**Looking for the right minimum direct gap among crystals of space group P3m1**

Calculations with PBEsol in VASP 6.6.1 are made one candidate at a time, to find which of 16 crystals of space group P3m1 has a minimum direct gap of 0.47 eV, within 0.10 eV.

Each candidate comes with a known mean atomic mass, shown in the following table.

```
candidate    mean atomic mass (u)
Cd4Hg2SeS5                  90.84
HgPbTe2                    165.75
Zn6Cd2Se3S5                 63.39
Y2ScAl3N6                   32.31
MgZnBeTe3                   80.25
LaSc3O6                     36.98
CaZn2SeS2                   52.32
CaMg2AsP                    38.92
YScO3                       36.37
Mg2Zn3Cd3O8                 44.37
Cd4Te3Se                   113.93
Si4PbC5                     37.96
ScB3N4                      16.68
Al2InAs3                    65.59
YGa7P8                      51.55
Cd5HgSeS5                   83.49
```

A useful pattern holds for crystals of space group P3m1 in earlier results: a higher mean atomic mass mostly comes with a smaller minimum direct gap.

The first candidate is Al2InAs3, and its minimum direct gap comes out as 0.79 eV. Since the value is above the target, MgZnBeTe3 follows, its mean atomic mass of 80.25 u being higher. It returns 1.77 eV. The result for MgZnBeTe3 moved away from the target, against the rule of thumb, so mean atomic mass is not all that counts. The search goes on. Since the value is above the target, Cd4Te3Se follows, its mean atomic mass of 113.93 u being higher. It returns 0.32 eV. Since the value is below the target, Cd4Hg2SeS5 follows, its mean atomic mass of 90.84 u being lower. It returns 0.17 eV. With Cd4Hg2SeS5, the value drifts away from the target despite the rule of thumb. So mean atomic mass is only part of the picture, and the search carries on. To bring the value up, a crystal with a lower mean atomic mass is chosen: Cd5HgSeS5, at 83.49 u. It gives 0.41 eV. That matches the target of 0.47 eV, so this crystal is the one sought.